Aim: find the strain along [111] under uniaxial stress at which CoSi2 (fluorite) has a volume per atom of 12.80 Å³ (tolerance 0.01 Å³). Method: PBE, run in the unnamed plane-wave code. We are restricted to -0.5, 0, +0.5 and +1 %. Any other setting cannot be run.

Run 1, at 0 %, gives 12.83 Å³. As the value is too high and stretching a crystal usually gives it more volume, the search moves to -0.5 %. This gives 12.80 Å³. Inside the tolerance, so search finished. Total: two runs.